**Setting the mean nearest-neighbour distance of RbC8 (Fddd): a search over pressure**

RbC8 (Fddd): the pressure is sought at which the mean nearest-neighbour distance equals 1.56 Å within 0.01 Å. Runs use SevenNet-0 in SevenNet. Runs are available only at 0, 4, 8 and 16 GPa.

Starting at 0 GPa, the calculation gives 1.63 Å. The result so far is too high, and pressure usually brings the atoms closer together. This points to 4 GPa, which gives 1.61 Å. The last two runs, joined by a straight line, put the target near 14.0 GPa. The run at 16 GPa, the closest setting available, gives 1.56 Å. The target was 1.56 Å. This result is within tolerance, and the search stops here.